Using VASP with SCAN, we calculate the minimum direct gap of 12 crystals that contain boron one at a time, until one reaches 3.1 eV within 0.2 eV. Earlier calculations give the mean nearest-neighbour distance of each candidate, listed below.

| candidate | structure | mean nearest-neighbour distance (Å) |
|---|---|---|
| B5SbAs4 | R3m | 2.08 |
| GaBPN | P3m1 | 1.78 |
| BAs | zinc blende | 2.07 |
| Al3BSb4 | P-4m2 | 2.56 |
| K2ZrAlBO6 | R3m | 1.81 |
| B2O3 | P3_121 | 1.37 |
| Ga2BSbAs2 | P3m1 | 2.29 |
| RbZn2BO3F2 | R32 | 1.77 |
| RbZn2BCl2O3 | R32 | 1.91 |
| ScBN2 | R3m | 1.70 |
| AlB3N4 | P-43m | 1.64 |
| ScGaB2N4 | P-42m | 1.73 |

Among crystals that contain boron, a larger mean nearest-neighbour distance has mostly gone with a smaller minimum direct gap in earlier results, and the search uses this as a guide.

The first candidate is GaBPN, with a minimum direct gap of 0.8 eV. Since the result falls short, the next pick has a smaller mean nearest-neighbour distance: AlB3N4 at 1.64 Å, yielding 4.1 eV. A straight line through the last two results puts the target at a mean nearest-neighbour distance of about 1.68 Å. Of the candidates left, ScBN2 comes nearest with 1.70 Å, and it gives 3.0 eV. That matches the target of 3.1 eV, and the search among crystals stops here.